The target is a formation energy of −0.66 eV/atom, within 0.10 eV/atom. There are 12 crystals that contain sodium to choose from. Each is calculated in turn with PBEsol in Quantum ESPRESSO. Earlier calculations give the volume per atom of each candidate. The table lists these values.

```
candidate            volume per atom (Å³)
Na2Mg2TeC (Pmm2)                     23.9
Na2ScInF6 (Fm-3m)                    17.9
Na2LiCuTe2 (P-6m2)                   23.7
NaB (P6_3/mmc)                       15.0
NaNbO3 (P4mm)                        12.4
NaTaO3 (R-3)                         12.8
Na3AsS3 (R3c)                        21.7
NaZnHI2 (Pmmm)                       23.7
NaFeF3 (Cmcm)                        11.5
Na2O (antifluorite)                  14.0
Na2TiO3 (Immm)                       10.6
Na2LiRh3O6 (C2/m)                    10.4
```

We choose candidates using a trend in earlier results for crystals that contain sodium. In these, the formation energy is mostly higher when the volume per atom is larger. For NaNbO3, the first candidate, the calculated formation energy is −2.55 eV/atom. Since the value is too low, we move to a larger volume per atom. The candidate is Na3AsS3 (21.7 Å³), which gives −0.85 eV/atom. Too low. A crystal with a larger volume per atom is next. Na2LiCuTe2 has 23.7 Å³ and gives −0.67 eV/atom. This crystal is the one we looked for. The search ends here.